## Selecting from crystals of space group P-42m a crystal with a chosen Debye temperature

Here the search runs over 8 crystals of space group P-42m. The aim is a Debye temperature of 292.3 K, within 4.0 K, and each candidate is calculated separately with GFN1-xTB in tblite. The following table lists the known mean atomic mass of every candidate.

| candidate | mean atomic mass (u) |
|---|---|
| In4AsP2N | 76 |
| SiGe5C2 | 52 |
| Si6SnPb | 62 |
| Al4SbAsP2 | 46 |
| Ga4SbAsP2 | 67 |
| Si2Ge5C | 54 |
| Sc2Ga5InN8 | 42 |
| Al2GaBAs4 | 54 |

For crystals of space group P-42m, previous results indicate that the mean atomic mass and the Debye temperature tend to move in opposite directions, those with a higher mean atomic mass mostly having a lower Debye temperature. We use this to pick candidates.

1. First we calculate SiGe5C2, which gives 393.0 K.
2. Since the value is too high, the next candidate is Ga4SbAsP2, with a higher mean atomic mass of 67 u. Its result is 292.1 K.

This crystal satisfies the search, which ends here after two runs.